**Finding the pressure at which Ti3VW2N6 (Amm2) reaches a target lattice parameter a**

We want to know at which pressure the lattice parameter a of Ti3VW2N6 (Amm2) comes to 5.2511 Å, allowing 0.0020 Å either way. LDA calculations in SIESTA 5.4.2 will tell us. You can only run the calculation at the following settings: 0, 2, 4 and 6 GPa.

The calculation at 0 GPa comes out at 5.2663 Å. The current value is too high. We know that pressure usually shortens the lattice parameters. That points to 4 GPa as the next setting, and it gives 5.2474 Å. We know the target lies between the results at 0 GPa and 4 GPa. So we calculate at 2 GPa, between these two, and obtain 5.2568 Å. None of the available settings works. The results for the neighbouring settings 2 GPa and 4 GPa lie on either side of 5.2511 Å, each outside the tolerance. The best we can offer is 4 GPa, at 5.2474 Å. A straight line between the two results gives about 3.2 GPa for the target.